## SnS2 (I-42d): minimum direct gap against thickness of a film with (110) faces

This search varies the thickness of a film with (110) faces for SnS2 (I-42d). The target is a minimum direct gap of 2.64 eV, give or take 0.01 eV. The calculations use HSE06@PBE in GPAW 26.7.0. Structure relaxation was done separately, with r2SCAN. Calculations can be done for 7.8, 9.7, 11.7 and 13.6 Å and for no other setting.

A run at 9.7 Å comes first. It gives 2.68 eV. The value is above the target. The direction is not yet known, so a second run follows at 11.7 Å. It gives 2.64 eV. This is close enough to the target of 2.64 eV. The search is complete.